## The strain along [001] under uniaxial stress needed for a given mean nearest-neighbour distance of CsLaSn2O6 (P4/mmm)

The aim is to find the strain along [001] under uniaxial stress that brings the mean nearest-neighbour distance of CsLaSn2O6 (P4/mmm) to 2.2108 Å, to within 0.0005 Å. Each run is a calculation with r2SCAN in VASP. Calculations are available only at -1.5, -1, -0.5 and 0 %.

A first run at 0 % yields 2.2172 Å. So far the value is too high. It is known that stretching a crystal usually moves its atoms apart, and this points to -1 % as the next setting. The calculation there gives 2.2111 Å. That is close enough to the target of 2.2108 Å, and the search stops here.